The aim is to find, among 10 films that contain carbon, one with an ionisation energy of 5.00 eV within 0.08 eV. Candidates are calculated one at a time with PBE+D3(BJ) in VASP. Before these calculations, the structures were relaxed with PBEsol, which is not the method used here.

Values of band gap from prior calculations are available for all candidates:

```
candidate,crystal structure,film,band gap (eV)
GeSn2C(11-20),R3m,7.8 Å,0.2
CO2(0001),P3_121,7.7 Å,5.4
KC(100),Immm,7.0 Å,2.8
SnC(11-20),wurtzite,"7.1 Å, H-capped",2.6
Al4C3(11-20),R-3m,5.0 Å,0.3
Si3SnC4(11-20),P3m1,8.0 Å,0.6
Si2GeC(100),Pmn2_1,8.5 Å,0.3
SiC(10-10),P6_3mc,"10.7 Å, H-capped",2.6
SnGeSiC(11-20),P3m1,7.4 Å,0.3
LiC(010),Immm,12.1 Å,2.7
```

Earlier results for films that contain carbon show that those with a larger band gap mostly have a higher ionisation energy. This guides the choice of candidates. First, LiC(010) is calculated, giving 6.21 eV. This is too high, so a crystal with a smaller band gap is taken next: Si3SnC4(11-20), whose band gap is 0.6 eV. It gives 5.02 eV. This crystal fulfils the requirement. No further candidates are examined.